**Screening crystals of two elements for a given longitudinal speed of sound**

The aim is to find, among 12 crystals of two elements, a crystal with a longitudinal speed of sound of 5.08 km/s, to within 0.20 km/s. Each candidate is calculated in turn with PBE+D3(BJ) in CP2K.

For guidance, here is the mean atomic mass of each candidate, known beforehand.

| candidate | structure | mean atomic mass (u) |
|---|---|---|
| In2Te5 | I4/m | 124 |
| AgBr | zinc blende | 94 |
| GaAs | zinc blende | 72 |
| Sn3N4 | P6_3/m | 59 |
| InP | zinc blende | 73 |
| SnSe2 | Fd-3m | 92 |
| InP | wurtzite | 73 |
| CdSe | wurtzite | 96 |
| BaCl2 | P-62m | 69 |
| SnP | rock salt | 75 |
| GaN | zinc blende | 42 |
| AlP | wurtzite | 29 |

Among crystals of two elements, a higher mean atomic mass has mostly gone with a lower longitudinal speed of sound in earlier results. This guides which candidate I try next.

Starting with GaN, I obtain 7.25 km/s. That is too high, so I turn to a crystal with a higher mean atomic mass: SnP, at 75 u. It gives 4.90 km/s. This crystal meets the target, which ends the search after two runs.